At what biaxial strain in the (010) plane does the volume per atom of NaIO2F2 (Cmcm) reach 16.296 Å³, within 0.050 Å³? We answer this with PBEsol calculations in CP2K. Keep the available settings in mind. They are -1.2, 0, +1.2 and +2.4 %, and nothing in between.

We start at 0 %. The result is 15.973 Å³. The last value was too low. Since stretching a crystal usually gives it more volume, the right move is toward +1.2 %. The result there is 16.311 Å³.

The search ends here, after two runs, since this result meets the target within the tolerance. To hit exactly 16.296 Å³, interpolation between the runs suggests about +1.15 %.